## Search among crystals of space group P6_3/mmc for a set maximum zone-centre phonon frequency without LO shift

Using SevenNet with SevenNet-0, candidates among 10 crystals of space group P6_3/mmc are calculated one by one until one has a maximum zone-centre phonon frequency without LO shift of 190.4 cm⁻¹, within 10.0 cm⁻¹. Listed here: volume per atom for every candidate, taken from earlier calculations.

\begin{tabular}{lr}
\hline
candidate & volume per atom (Å³) \\
\hline
Ti3Al3C5 & 10.83 \\
TiCd2 & 20.04 \\
V3Ga & 14.16 \\
Hf2GaC & 16.69 \\
TiMo2N & 13.14 \\
YInCd2O5 & 15.74 \\
Na3As & 25.64 \\
ZrW3C2 & 13.93 \\
ZrNi2Sb & 16.15 \\
AlInSe3 & 25.00 \\
\hline
\end{tabular}

Earlier results for crystals of space group P6_3/mmc show that those with a larger volume per atom mostly have a lower maximum zone-centre phonon frequency without LO shift. This guides the choice.

Starting with ZrW3C2, the maximum zone-centre phonon frequency without LO shift comes out at 534.2 cm⁻¹. To bring the value down, AlInSe3 is chosen (volume per atom 25.00 Å³, larger). Result: 324.1 cm⁻¹. Since the value is too high, a crystal with a larger volume per atom is chosen next. This is Na3As, with 25.64 Å³, and it gives 188.7 cm⁻¹. This crystal fits the target, and the search ends after three runs.